### Finding the biaxial strain in the (0001) plane that gives Al2PN (P3m1) a chosen strain normal to the plane

The aim is to find the biaxial strain in the (0001) plane at which Al2PN (P3m1) has a strain normal to the plane of -1.216 %, to within 0.100 %. Each trial setting is calculated with PBEsol using VASP. Runs are available at -2.4, -1.2, +1.2 and +2.4 % and at no other settings.

The search opens with a run at +1.2 %, which gives -0.608 %. The value obtained so far is too high. Since a crystal that is stretched in a plane usually gets thinner across it, the next run uses +2.4 %, which gives -1.229 %. The target is reached at +2.4 %, where the result is -1.229 %. In total the search needed two runs. Interpolation between the runs puts the setting for -1.216 % itself at about +2.37 %.